The task is to find, among 13 crystals of space group I4/mcm, one with a volume per atom of 30.3 Å³, give or take 1.0 Å³. Candidates are calculated one by one with PBE in VASP 6.6.1.

The mean atomic mass of each candidate is already known, and is listed below.

```
candidate,mean atomic mass (u)
GaTe,98.66
KInTe2,102.28
CsPbCl3,89.29
CsPbI3,144.16
SrFe4Pb2,103.63
V4CoGeB2,44.62
Y5Ni2Sb,85.46
TaV4Al3,58.21
In5Bi3,150.13
Nb8VRu4Sn,94.08
Nb4NiSi3,64.32
CsPbBr3,115.96
Na2Zn,37.12
```

Previous results for crystals of space group I4/mcm suggest a useful rule: where the mean atomic mass is higher, the volume per atom is mostly larger too. The search makes use of this. The first candidate is Nb4NiSi3, with a volume per atom of 15.2 Å³. Too low, so we turn to a higher mean atomic mass, choosing SrFe4Pb2 (103.63 u), which gives 20.1 Å³. The last result is too low. Going to a higher mean atomic mass means In5Bi3, with 150.13 u, and its result is 29.9 Å³. This crystal is the one the search set out to find.